Among 15 crystals that contain gallium, a crystal with a formation energy of −0.97 eV/atom, within 0.04 eV/atom, is sought. Calculations with PBE in CP2K are carried out for one candidate after another.

Below, the mean atomic mass, already known for every candidate, is listed.

| candidate | mean atomic mass (u) |
|---|---|
| Al3Ga2Sb3As2 (Cm) | 73.55 |
| V4GaS8 (F-43m) | 40.77 |
| GaCu6Pt (P4/mmm) | 80.76 |
| Ga8As7P (Pm) | 69.58 |
| Ga2AgS4 (I4/mmm) | 53.65 |
| AlGa4InP6 (P3m1) | 50.54 |
| TiGa8 (I4/mmm) | 67.29 |
| AlGaO3 (R3c) | 28.94 |
| TaGaGeC (R3m) | 83.83 |
| Sc2GaInN4 (I4/mmm) | 41.31 |
| Ga2AsP (P3m1) | 61.34 |
| ScGa2BN4 (Pm) | 31.41 |
| AlGa2InSb4 (Cm) | 96.04 |
| AlGa3In2Sb6 (Pmm2) | 99.70 |
| AlGa2BSb4 (Pm) | 83.03 |

Among crystals that contain gallium, a higher mean atomic mass has mostly been found together with a higher formation energy in earlier results, and the selection was guided accordingly. First, Ga2AsP is calculated, giving a formation energy of −0.39 eV/atom. The last value lies above the target. Moving to a lower mean atomic mass, V4GaS8 (40.77 u) is calculated, and −0.99 eV/atom is obtained. The target −0.97 eV/atom is thereby met, so this crystal was taken as the one looked for.